## Finding the share of Si replaced by Ge that gives Si3Sn (Fmm2) a chosen lattice parameter c

This example asks at which share of Si replaced by Ge the lattice parameter c of Si3Sn (Fmm2) equals 10.326 Å, to within 0.020 Å. We answer it by calculations in UPET 0.3.1 with PET-OMAD-S. Calculations are available only at the following settings: 0, 33.3, 66.7 and 100 %.

The first run, at 100 %, gives 10.481 Å. Since the first run already sat at one end of the range of settings and its value was too high, the remaining candidates all lie on one side of it. Of these, 33.3 % comes next, and it gives 10.317 Å. With this, the target of 10.326 Å is met within the tolerance, and the search is complete.